Which of 8 crystals that contain silver has a band gap of 0.71 eV, within 0.04 eV? The band gap is calculated for one candidate at a time with PBE+D3(BJ) in Quantum ESPRESSO. All calculations start from structures that were relaxed earlier with r2SCAN. The following table lists the candidates with their mean atomic mass, which is known beforehand.

```
candidate    structure  mean atomic mass (u)
Ag2CO3        P6_3/mmc                  46.0
InAgBr4         P2_1/c                  90.4
In8CuAg3          C222                 108.8
Ag3Bi2SbTe6      P-3m1                 135.7
RbIn2AgBr8         P-1                  88.5
AgPS3             C2/m                  47.0
BaLaAgTeO6       F-43m                  60.8
Ag3Bi2SbS6       P-3m1                  88.0
```

A guide for the search comes from earlier results for crystals that contain silver. Within this group, a higher mean atomic mass mostly goes with a smaller band gap.

In8CuAg3 is calculated first, and its band gap is 0.00 eV.

Since the value is too low, the next crystal should have a lower mean atomic mass. The choice is BaLaAgTeO6, at 60.8 u, and it yields 0.38 eV.

The value is too low, so the search turns to a lower mean atomic mass: Ag2CO3, at 46.0 u, gives 0.73 eV.

The deviation is within the tolerance. The crystal sought has therefore been found after three runs.